The strain along [001] under uniaxial stress at which YRu2P2 (I4/mmm) reaches a chosen volume per atom

I looked for the strain along [001] under uniaxial stress at which YRu2P2 (I4/mmm) has a volume per atom of 15.283 Å³, allowing 0.020 Å³ either way, using PBEsol in VASP 6.6.1. As it stands, we can compute results at -2, -1, 0, +1 and +2 % and at no other settings.

The calculation at +2 %, the first of the series, gave 15.431 Å³. It is known that stretching a crystal usually gives it more volume. As the value was too high, the next run used 0 %, and the result was 15.247 Å³. The results at 0 % and +2 % bracket the target. The next run, at +1 % between them, gave 15.338 Å³. The search ends without a suitable setting. Between the neighbouring settings 0 % and +1 %, the results enclose 15.283 Å³, yet both fall outside the tolerance. The nearest is 0 %, at 15.247 Å³, and linear interpolation places the target at roughly +0.4 %.